The question was at which biaxial strain in the (0001) plane the mean nearest-neighbour distance of Ti2SiGe (P-6m2) reaches 2.5583 Å, to within 0.0004 Å. I've tried to answer it with PBEsol calculations in VASP 6.6.1. The set-up only allows runs at -2.4, -1.6, -0.8 and 0 %, so I can't check any intermediate values.

Starting at 0 %, I obtained 2.5666 Å. So far the value had come out too high. As stretching a crystal usually moves its atoms apart, the sensible next step was −0.8 %, and that run gave 2.5624 Å. Drawing a straight line through the last two results gives about −1.58 % for the target. The closest setting I could use was −1.6 %, and there the result was 2.5594 Å. Still short of the target, though heading the right way, so I pushed on to −2.4 % and got 2.5582 Å. That falls within the tolerance, so no further runs were needed. Interpolating between the runs, exactly 2.5583 Å would be reached at about −2.333 %.